To find out at which biaxial strain in the (001) plane the volume per atom of Mn6NiPtN2 (P4/mmm) equals 9.707 Å³ within 0.040 Å³, a series of LDA runs was made in the unnamed plane-wave code. Keep in mind that results exist only at -2.4, -1.2, 0, +1.2 and +2.4 %.

We start at 0 %, which gives 9.818 Å³. The value so far is too high. Since stretching a crystal usually gives it more volume, the next setting to try is -2.4 %, which gives 9.470 Å³. A linear estimate from the last two runs points to about -0.8 %. We use -1.2 %, the closest setting available, and get 9.640 Å³. This search has no setting that works. The target of 9.707 Å³ sits between the results for -1.2 % and 0 %, which are next to each other among the available settings, and neither is close enough. Of the two, -1.2 % comes nearest with 9.640 Å³. A linear interpolation gives about -0.7 % for the target.